**The band gap of crystals of 5 elements: a screening study**

The search covers 14 crystals of 5 elements, with a target band gap of 1.078 eV and a tolerance of 0.200 eV. The band gap of one candidate at a time is calculated with PBE0 in VASP. All structures were relaxed with LDA before these calculations.

For every candidate, the mean atomic mass is known in advance, as listed here.

| candidate | structure | mean atomic mass (u) |
|---|---|---|
| NaTaNbCuO6 | R3 | 46 |
| BaSrZrTiO6 | Pmm2 | 46 |
| LaY2ScSi4O14 | C2 | 32 |
| NaLiTaNbO6 | R3 | 40 |
| Cr2Ag6BrClO8 | P4mm | 55 |
| NaLiTaVO6 | R3 | 36 |
| ZrHf2Si2SnO12 | C2 | 45 |
| BaSrHfTiO6 | Pmm2 | 55 |
| BaSrTiSnO6 | Pmm2 | 49 |
| YScGaInN4 | P2/m | 47 |
| Bi4Sb4Te10SeS | P1 | 135 |
| BaSrZrTiO6 | F-43m | 46 |
| KNaTaNbO6 | R3 | 43 |
| ScAlGaInO6 | R3 | 35 |

Earlier results for crystals of 5 elements show that a higher mean atomic mass mostly comes with a smaller band gap. This trend guides the choice of candidates.

The search starts with BaSrTiSnO6, which gives 5.459 eV.

This is above the target, so the next candidate has a higher mean atomic mass: Bi4Sb4Te10SeS, with a mean atomic mass of 135 u. It gives 1.025 eV.

This matches the target within the tolerance, so this crystal is the one sought.